**Selection among crystals that contain boron of a crystal with a prescribed formation energy**

Among 9 crystals that contain boron, a crystal is sought whose formation energy is 0.33 eV/atom, to within 0.04 eV/atom. For this purpose the formation energy is calculated candidate by candidate with rVV10 using VASP.

Values of the mean atomic mass, known beforehand for every candidate, are collected in the following table.

\begin{tabular}{lrr}
\hline
candidate & structure & mean atomic mass (u) \\
\hline
BN & zinc blende & 12 \\
B2PN & P3m1 & 17 \\
B2SbN & P-6m2 & 39 \\
AlBSb2 & C2/m & 70 \\
CoBN2 & P-6m2 & 24 \\
NiBN2 & P-6m2 & 24 \\
B2AsN & Imm2 & 28 \\
B3SbN4 & Amm2 & 26 \\
AlBSb2 & Amm2 & 70 \\
\hline
\end{tabular}

In earlier results for crystals that contain boron, the formation energy mostly rises with the mean atomic mass, a higher mean atomic mass going with a higher formation energy. This trend guides the selection.

As the first candidate, B2PN is taken. Its formation energy comes out as −0.27 eV/atom. Since the value falls short of the target, a candidate with a higher mean atomic mass is chosen, namely B2AsN (28 u). The calculation yields 0.34 eV/atom. The target of 0.33 eV/atom is met within the tolerance, and the search among the crystals ends here.